# Screening crystals that contain tin for a specified minimum direct gap

Calculations with r2SCAN in the unnamed code were used to find, among 15 crystals that contain tin, one whose minimum direct gap is 0.929 eV, within 0.200 eV. One candidate was calculated at a time.

Earlier calculations have already provided the volume per atom of every candidate. These values are listed here:

| candidate | volume per atom (Å³) |
|---|---|
| Sr4TiSnO8 (C2/m) | 14.2 |
| Sr3Sn2O7 (I4/mmm) | 14.2 |
| BaSnP2O8 (C2/m) | 14.2 |
| SnPb3Se4 (C2/m) | 28.9 |
| ZnAg2SnS4 (Pmn2_1) | 23.0 |
| ZrSn3O8 (P2) | 12.0 |
| Zr2GeSnO8 (I-4) | 11.0 |
| TiSn3O8 (Immm) | 11.7 |
| MgAg2SnTe3S (Cc) | 30.9 |
| Ge3Sn3N8 (P-6) | 14.3 |
| GeSn4Te5 (I4) | 31.7 |
| GeSnSeS (R3m) | 24.8 |
| ZnGa2SnN4 (I-42m) | 12.4 |
| Ge3SnO8 (Pmmm) | 10.0 |
| Li2BeSnS4 (I-4) | 19.7 |

The candidates were chosen with the help of earlier results for crystals that contain tin, in which a larger volume per atom mostly goes together with a smaller minimum direct gap. A value of 3.036 eV was obtained for Li2BeSnS4, the first candidate. The result exceeded the target, and MgAg2SnTe3S, whose volume per atom was 30.9 Å³, was chosen for its larger volume per atom. It gave 0.386 eV. A straight line through the last two results puts the target at a volume per atom of about 28.6 Å³. Of the candidates left, SnPb3Se4 comes nearest (28.9 Å³), and it gave 0.344 eV. For SnPb3Se4, the result went the wrong way, which shows that the volume per atom does not decide everything. The search was continued from there. To bring the result up, GeSnSeS was taken next, as its volume per atom of 24.8 Å³ is smaller. It gave 0.447 eV. Too low a result was obtained, and the next candidate, ZnAg2SnS4, was picked for its smaller volume per atom of 23.0 Å³. Its result is 0.816 eV. This agrees with the target of 0.929 eV within the tolerance, and the search was concluded with this crystal. In total, five runs were made.